The question is at which strain along [0001] under uniaxial stress the mean nearest-neighbour distance of Zn4CdS5 (R3m) reaches 2.348 Å, within 0.001 Å. I answer it with PBEsol calculations in VASP 6.6.1. The available runs cover 0, +0.75, +1.5 and +2.25 %, with nothing in between.

At 0 %, the first run comes out at 2.336 Å. The value so far is too low. Since stretching a crystal usually moves its atoms apart, I move to +1.5 %, which gives 2.348 Å. It falls within the tolerance, which ends the search after two runs.